At which strain along [1-100] under uniaxial stress does the uniaxial stress of GaN (wurtzite) reach −6.35 GPa, within 0.70 GPa? PBEsol calculations in Quantum ESPRESSO are used to find out. Runs are available only at -2.4, -1.2, +1.2 and +2.4 %.

A first calculation at −1.2 % yields −3.43 GPa.

The current value is too high, and more stretching needs more tensile stress. This points to −2.4 % as the next setting. It gives −6.83 GPa.

The value falls inside the tolerance, and the search ends here.

The exact target of −6.35 GPa would lie near −2.23 %, judging by interpolation between runs.